The goal is to find the thickness of a film with (001) faces at which the minimum direct gap for Na3SbSe4 (I-43m) comes to 1.572 eV, within 0.030 eV. I ran PBEsol calculations in GPAW at several settings. For reference, the setup only allows runs at 7.4, 11.1, 14.8 and 18.5 Å.

The first setting tried is 18.5 Å, which gives 1.032 eV. That first value was too low, and because it came from the setting at the edge of the range, there's just one direction left to try. 14.8 Å came next and gave 1.105 eV. That moved the right way but not far enough, so the next run is further on, at 11.1 Å. It gives 1.225 eV. The value moved towards the target without reaching it, so 7.4 Å, further along, is next. It comes out at 1.592 eV. Good enough, as it's inside the tolerance, and the search ends there.